This search looks for the biaxial strain in the (001) plane that gives InAuS3 (Cc) a volume per atom of 24.07 Å³, within 0.06 Å³. Each run is a calculation with PET-OMAD-S in UPET 0.3.1. Runs were possible at a fixed set of values, namely -1.5, -0.75, 0, +0.75 and +1.5 %.

The first run, at 0 %, gives 23.43 Å³. So far the value is too low. Physics tells us that stretching a crystal usually gives it more volume. That points the search toward +0.75 %. The run there gives 23.74 Å³. A linear estimate from the last two runs puts the target near +1.55 %. We run at +1.5 %, the nearest setting. The result is 24.05 Å³. This meets the target closely enough, and the search ends.